### Determination of the biaxial strain in the (001) plane at which AlGa2As2P (I-4m2) attains a specified density

At what biaxial strain in the (001) plane does the density of AlGa2As2P (I-4m2) reach 4.211 g/cm³, within 0.007 g/cm³? Calculations with r2SCAN in GPAW 26.7.0 are used to answer this. Results can be obtained at 0, +1, +2 and +3 % and at no other setting.

The search begins at 0 %, which gives 4.347 g/cm³. The search has so far produced a value that is too high. Because stretching a crystal usually lowers its density, it proceeds to +1 %, where the result is 4.301 g/cm³.

A linear estimate from the last two results places the target near +3.0 %. The closest setting that can be used is +3 %, which yields 4.215 g/cm³. The result meets the target within the tolerance, and the search stops here, after three runs.

For reference, the runs are set out below in the order in which they were made.

```
strain (%)  density (g/cm³)
0                     4.347
1                     4.301
3                     4.215
```